The study seeks the biaxial strain in the (100) plane at which VP2O7 (P2_1) has a density of 2.919 g/cm³, within 0.010 g/cm³. We run SevenNet-0 in SevenNet 0.13.0 to find it. Runs are available at -2.4, -1.2, 0, +1.2 and +2.4 % and at no other setting.

The search begins at 0 %, which gives 2.813 g/cm³. It is known that stretching a crystal usually lowers its density. As the present result is too low, the search continues with -1.2 % and finds 2.864 g/cm³. The last two runs define a straight line that hits the target at about -2.5 %. We calculate at the nearest available setting, -2.4 %, which gives 2.918 g/cm³. The value is close enough to the target, so the search concludes after three runs.